The question was what biaxial strain in the (001) plane brings the volume per atom of CuBS2 (I-42d) to 13.62 Å³, give or take 0.03 Å³. I searched for the answer with PBEsol in VASP. Runs are possible only at -2.4, -1.2, 0, +1.2 and +2.4 %.

The first calculation was at -2.4 %. It came out at 13.46 Å³. The last result was too low, and since stretching a crystal usually gives it more volume, 0 % was the sensible next setting. That run gave 13.78 Å³. The last two runs, joined by a straight line, point to about -1.2 %. I went with -1.2 %, the closest I could do, which gave 13.62 Å³. That falls within the tolerance, so I did not need further runs. It took three runs in all.